This brief looks for the shear strain between [010] and [001] at which SnPbBr4 (P2/m) has a mean nearest-neighbour distance of 3.0114 Å, to within 0.0006 Å. The calculations use rev-vdW-DF2 and are run with VASP. For reference, the available settings are 0, +1.8, +3.6 and +5.4 %, and no others.

The first run, at 0 %, gives 3.0229 Å. A value above the target at the outermost setting leaves settings on one side only. The next, +1.8 %, yields 3.0190 Å. A linear estimate from the last two runs puts the target near +5.3 %. The closest setting that can be used is +5.4 %, and it gives 3.0113 Å. The result meets the target within the tolerance, which ends the search after three runs.

All runs described so far appear in the following table, in the order they were carried out.

\begin{tabular}{lr}
\hline
strain (\%) & mean nearest-neighbour distance (Å) \\
\hline
0 & 3.0229 \\
1.8 & 3.0190 \\
5.4 & 3.0113 \\
\hline
\end{tabular}